**Screening crystals that contain strontium by minimum direct gap**

The task was to find, among 13 crystals that contain strontium, one whose minimum direct gap was 3.5 eV within 0.1 eV. Candidates were calculated one at a time with vdW-DF-C09 in SIESTA 5.4.2. Values of formation energy for all candidates were already available from earlier calculations:

```
candidate          structure  formation energy (eV/atom)
SrPbH4                P4/nmm                      -0.254
SrZrO3                  Pnma                      -3.646
Sr2SnO4               I4/mmm                      -2.648
SrZrO3      cubic perovskite                      -3.595
Sr2ZrHfO6             P4/mmm                      -3.733
SrSnO3      cubic perovskite                      -2.393
Sr2TiSnO6             P4/mmm                      -3.005
SrHfSnPbO6            P4/mmm                      -2.617
Sr2HfTiO6              Fm-3m                      -3.609
Sr2MgWO6                I4/m                      -3.120
Sr2SO                 P4/mmm                      -2.584
Ba2SrTi3O9                Cm                      -3.530
Sr2HfPbO6             P4/mmm                      -2.818
```

For crystals that contain strontium, a higher formation energy had mostly come with a smaller minimum direct gap in earlier results, so the search followed that trend.

For the first candidate, Sr2SO, the minimum direct gap came out as 2.1 eV. To bring the value up, we picked Sr2ZrHfO6, with a lower formation energy of -3.733 eV/atom, and obtained 3.7 eV. A linear estimate from the last two results gave a formation energy of about -3.589 eV/atom. The closest remaining candidate was SrZrO3 (cubic perovskite) (-3.595 eV/atom), which gave 3.5 eV. This crystal was the one sought, which ended the search.